## Target strain normal to the plane for CoRu5Sn6 (C2/m) and the biaxial strain in the (001) plane that gets there

This search looks for the biaxial strain in the (001) plane giving CoRu5Sn6 (C2/m) a strain normal to the plane of 3.7 %, with a tolerance of 0.4 %. Each run is a CHGNet 0.3.0 calculation in the chgnet package. Worth bearing in mind that runs are limited to -2.4, -1.2, +1.2 and +2.4 %.

We begin at +1.2 %, which gives −1.7 %. −1.2 % was chosen next because a crystal that is stretched in a plane usually gets thinner across it and the last value was too low. It comes out at 1.8 %. Drawing a straight line through the last two points puts the target near −2.5 %. We run the nearest available setting, −2.4 %, and get 3.8 %. This meets the target of 3.7 % to within the tolerance, and the search ends.